Which biaxial strain in the (001) plane gives Ir (fcc) a Drude plasma energy of 10.85 eV, within 0.05 eV? We find out by calculation with PBEsol in the unnamed plane-wave code. Runs are available only at -1.5, 0, +1.5 and +3 %.

We begin at 0 %. The result is 10.70 eV. This value is too low. One run does not show which way to go. So a second run is made at +1.5 %, and it gives 10.56 eV.

Fitting a straight line to the last two runs gives about -1.6 %. So the next run is at -1.5 %. It gives 10.97 eV. The target of 10.85 eV is bracketed by -1.5 % and 0 %. There is no setting between these two. Neither result is within the tolerance. We report -1.5 % as closest, with 10.97 eV. A straight line between the two results hits the target at roughly -0.8 %.